## Selecting one of the films with (100) faces by its electron affinity

The task: find, among 8 films with (100) faces, one with an electron affinity of 2.62 eV, to within 0.06 eV. Each candidate is calculated separately with PBE0@PBE in GPAW 26.7.0. These calculations start from structures relaxed with PBE.

From earlier calculations, the band gap of each candidate is known:

| candidate | crystal structure | film | band gap (eV) |
|---|---|---|---|
| MgSiN2(100) | Pna2_1 | 8.0 Å | 4.1 |
| SnPbSe2(100) | P4/nmm | 6.5 Å | 1.5 |
| YTeF(100) | P4/nmm | 6.1 Å | 2.8 |
| Al2SeS(100) | Pmn2_1 | 5.6 Å | 2.0 |
| AlPO4(100) | I-4 | 5.1 Å | 8.3 |
| ZrO2(100) | Pca2_1 | 5.3 Å | 6.4 |
| NbAlO4(100) | C2/m | 17.5 Å | 5.9 |
| AlGa3InP5(100) | – | 9 Å, In at the surface | 2.6 |

Earlier results for films with (100) faces give a useful rule. A larger band gap mostly comes with a smaller electron affinity. So the band gap guides the choice.

The first candidate is YTeF(100). Its electron affinity comes out at 2.06 eV. This is too low. So the next crystal should have a smaller band gap. We take SnPbSe2(100), with band gap 1.5 eV. It gives 3.59 eV. From a straight line through the two most recent points, a band gap of about 2.3 eV is expected to meet the target. Among those left, Al2SeS(100) (2.0 eV) is nearest, and its result is 3.77 eV. Al2SeS(100) breaks the rule of thumb. Its result moved away from the target. Clearly band gap is not the only factor. We go on. Since the result is too high, we choose a crystal with a larger band gap. This is AlGa3InP5(100), at 2.6 eV. Its result is 2.65 eV. The result is within the tolerance of the target. We have found the crystal.